### Finding the thickness of a film with (110) faces at which InN (zinc blende) reaches a target band gap

To find the thickness of a film with (110) faces that brings the band gap of InN (zinc blende) to 0.446 eV (tolerance 0.050 eV), we ran a series of r2SCAN calculations in GPAW. Within this study, runs can be made at 3.5, 7.1, 10.6 and 14.1 Å and at no other setting.

A first calculation at 3.5 Å results in 1.342 eV.

10.6 Å was tried next, because the first run, made at the end of the range of settings, gave a value that was too high and left candidates on one side only. It gave 0.549 eV.

Moving further in the same direction, to 14.1 Å, yields 0.426 eV.

Since this result is within the tolerance, no further runs were needed. In total, the search took three runs.